For Co2CuPtO4 (P2/c), the pressure was sought at which the calculated density equals 8.74 g/cm³ within 0.02 g/cm³. All runs used MACE-MPA-0 in MACE 0.3.16. Runs are restricted to 0, 2, 4 and 6 GPa.

A value of 8.60 g/cm³ is obtained in the first run, at 0 GPa.

It is known that pressure raises the density. With the current value too low, 4 GPa is chosen next and yields 8.86 g/cm³.

Joining the last two runs by a straight line gives an estimate of about 2.2 GPa, and the closest setting that can be used, 2 GPa, gives 8.73 g/cm³.

Since this is within the tolerance, no further runs are needed, and the search is complete after three runs.

For reference, the runs discussed above are summarized below in chronological order.

```
pressure (GPa)	density (g/cm³)
0	8.60
4	8.86
2	8.73
```